Finding a target ionisation energy among films with (11-20) faces

Among 11 films with (11-20) faces, we want one whose ionisation energy is 3.805 eV, within 0.040 eV. The ionisation energy comes from PBEsol calculations in GPAW, one crystal at a time. The structures used here come from an earlier relaxation with PBE, which is another method. Earlier calculations provide one more number per candidate, the band gap. See the table.

| candidate | crystal structure | film | band gap (eV) |
|---|---|---|---|
| Be2Cd2TeS3(11-20) | P3m1 | 3.9 Å | 2.866 |
| GaInBiAs(11-20) | R3m | 6.7 Å | 0.237 |
| Cd2SeS(11-20) | R-3m | 4.0 Å | 1.073 |
| Si3Ge(11-20) | P3m1 | 11.7 Å, H-capped | 1.177 |
| GaInSbP(11-20) | R3m | 4.3 Å | 1.583 |
| Al2GaSb2As(11-20) | P3m1 | 4.3 Å | 1.551 |
| SiPbC2(11-20) | R3m | 6.8 Å | 0.193 |
| Cd2AsBr(11-20) | P3m1 | 6.7 Å | 1.096 |
| AlGaIn2P4(11-20) | P3m1 | 8.1 Å | 1.763 |
| GaIn2SbP2(11-20) | P3m1 | 8.5 Å | 0.952 |
| MnCdSe2(11-20) | R3m | 8.6 Å | 0.478 |

Earlier results for films with (11-20) faces show a pattern. Those with a larger band gap mostly have a higher ionisation energy. This guides our choice.

The search begins with Be2Cd2TeS3(11-20), which gives 5.931 eV.

This is too high. So we pick a crystal with a smaller band gap: SiPbC2(11-20), with 0.193 eV. It gives 3.793 eV.

This is the crystal we were looking for.